To determine the biaxial strain in the (0001) plane that gives WS2 (R3m) a mean nearest-neighbour distance of 2.370 Å (within 0.001 Å), I performed calculations with LDA in SIESTA. Calculations are available only at the following settings: -4.5, -3, -1.5 and 0 %.

I started the search at −1.5 %, where the value comes out as 2.385 Å.
The value so far is too high. Since stretching a crystal usually moves its atoms apart, I move to −4.5 %, which gives 2.370 Å.
With this result inside the tolerance, no further runs are needed. The search took two runs.